The aim is to find the biaxial strain in the (001) plane at which Ga2Fe3Co3C (P4mm) has an in-plane stress of 1.3 GPa, to within 0.2 GPa. Calculations use PET-OMat-S in UPET. The choice of setting is limited to -1, -0.5, +0.5 and +1 %.

At -1 %, the first run gives -2.3 GPa. The current result is too low. It is known that more stretching needs more tensile stress. This points to -0.5 %, which gives -1.2 GPa.

From a straight line through the last two points, the target lies at about +0.64 %. The run at +0.5 % gives 1.2 GPa. This lies within the tolerance. The search stops here, after three runs.

All runs described above are listed here in order.

| strain (%) | in-plane stress (GPa) |
|---|---|
| -1 | -2.3 |
| -0.5 | -1.2 |
| 0.5 | 1.2 |